# The biaxial strain in the (001) plane at which Ni3Ag3Sn2 (Amm2) reaches the wanted volume per atom

We looked for the biaxial strain in the (001) plane that brings the volume per atom of Ni3Ag3Sn2 (Amm2) to 15.994 Å³, with a tolerance of 0.002 Å³, using PET-OMat-S in UPET. The runs were limited to -3, -2, -1 and 0 %, so no other settings were available to us.

The run at 0 % comes out at 16.080 Å³. So far the value is too high. We know that stretching a crystal usually gives it more volume, so the next step was −2 %, which gave 15.999 Å³. We moved in the right direction, just not far enough. Going on to −3 % gives 15.995 Å³. This meets the target of 15.994 Å³ within the tolerance, which ends the search.